## On the biaxial strain in the (001) plane required for a given mean nearest-neighbour distance of ZrTiGe2O8 (P2)

The task is to find the biaxial strain in the (001) plane at which the mean nearest-neighbour distance of ZrTiGe2O8 (P2) reaches 1.8953 Å, within 0.0020 Å. This is answered by calculations with r2SCAN in VASP. The settings for which runs can be made are limited to -1.5, -0.75, 0, +0.75 and +1.5 %. Values between or beyond these cannot be calculated.

The initial calculation at +0.75 % yields 1.9186 Å.

The result so far is too high, and since stretching a crystal usually moves its atoms apart, the setting -0.75 % is the appropriate next step. It gives 1.8946 Å.

This is within the tolerance, and the search ends here.

By interpolation between the runs, a value of exactly 1.8953 Å corresponds to about -0.706 %.